## A crystal with the wanted volume per atom among crystals that contain lead

We look for a crystal among 9 crystals that contain lead with a volume per atom of 18.033 Å³, to within 0.300 Å³. Each run covers one candidate, with r2SCAN+rVV10 in the unnamed plane-wave code.

Known mean atomic masses of the candidates:

| candidate | structure | mean atomic mass (u) |
|---|---|---|
| CdPbSe2 | P4mm | 119 |
| GePb6C5 | P3m1 | 115 |
| SnPbO2 | Cmc2_1 | 89 |
| CaHf2PbO6 | Imm2 | 70 |
| ZnPb2H6 | P2_1/c | 54 |
| KLi3PbO4 | P-1 | 37 |
| NbPb2BiO6 | Amm2 | 81 |
| Pb3TeO6 | Cmcm | 85 |
| HfAl2PbO6 | R32 | 54 |

Earlier results for crystals that contain lead show that those with a higher mean atomic mass mostly have a larger volume per atom. This guides the choice. The first candidate is ZnPb2H6, with a volume per atom of 14.502 Å³. Since the value is too low, we pick NbPb2BiO6, whose mean atomic mass is higher at 81 u. The result is 16.517 Å³. The value falls short, so we choose a higher mean atomic mass. SnPbO2, with 89 u, gives 17.864 Å³. With the target, 18.033 Å³, met, this is the crystal sought. The search ends after three runs.